**Screening films with (110) faces that contain caesium for a chosen value of work function**

I looked for a crystal among 8 films with (110) faces that contain caesium whose work function is 1.98 eV, allowing 0.07 eV either way, using PBEsol in VASP on one candidate at a time. From earlier calculations I already have the mean nearest-neighbour distance for every candidate, listed below.

```
candidate,crystal structure,film,mean nearest-neighbour distance (Å)
CsBa2(110),–,"8 Å, Ba at the surface",4.535
CsLaSi4(110),C222_1,6.7 Å,2.692
Cs(110),fcc,16.1 Å,5.309
CsCd2(110),–,"8 Å, Cd at the surface",3.617
CsRb3(110),Fm-3m,16.0 Å,4.875
Cs2Ag5Br7(110),–,"14 Å, Cs at the surface",2.895
CsRb2(110),–,"8 Å, Rb at the surface",4.905
CsRbPt3S4(110),Fmm2,11.0 Å,2.537
```

For films with (110) faces that contain caesium, earlier results suggest that the work function is mostly smaller when the mean nearest-neighbour distance is larger. I pick the next candidate with this in mind. The first run, on CsCd2(110), gives 2.97 eV. Too high, so I move to a larger mean nearest-neighbour distance and pick CsBa2(110) (4.535 Å). The result is 2.46 eV. That is too high, so I take a crystal with a larger mean nearest-neighbour distance: CsRb3(110), with 4.875 Å. It gives 2.24 eV. Going by a straight line through the last two results, the target lies near a mean nearest-neighbour distance of 5.277 Å. The closest remaining candidate is Cs(110), at 5.309 Å, which gives 1.99 eV. I stopped here, since this crystal fits the target of 1.98 eV.